Target band gap among crystals that contain silver

The question here is which of the 15 crystals that contain silver comes to a band gap of 1.922 eV, to within 0.100 eV. Calculations are done one candidate at a time, with HSE06 in the unnamed code.

Previous calculations supply the mean nearest-neighbour distance of each candidate, shown in the table that follows.

```
candidate    structure  mean nearest-neighbour distance (Å)
Zr3Al3Ag2Pd      P-62m                               2.6782
TaAg4             I4/m                               2.8389
In3AgAs2Se2      P-4m2                               2.6371
ScAgO2            R-3m                               2.0854
AgBSe2           I-42d                               2.2261
CdCuAgSiTe4        I-4                               2.6155
Ca2GaAgSe4       I-42m                               2.5683
LiAl3Ag2Te6       P31m                               2.7630
Na7Ag2P3          C2/m                               2.5906
AlGaAg2O4        P-3m1                               1.9946
KMnAgCl6          P312                               2.4397
YScAg2S4          Cmm2                               2.5919
Zn2GaAgTe4       I-42m                               2.6628
GaInAg2S4          I-4                               2.3860
LiTa2AgO6           R3                               1.9868
```

The choice was guided by earlier results for crystals that contain silver: where the mean nearest-neighbour distance is larger, the band gap is mostly smaller.

1. In3AgAs2Se2 is calculated first and gives 0.476 eV.
2. Too low. Moving to a smaller mean nearest-neighbour distance, the search takes AgBSe2, at 2.2261 Å, which returns 2.647 eV.
3. On a linear estimate the target corresponds to a mean nearest-neighbour distance of about 2.3634 Å. Among those left, GaInAg2S4 lies closest with 2.3860 Å. Its result is 1.853 eV.

As this is close enough to the target of 1.922 eV, no further crystals were examined.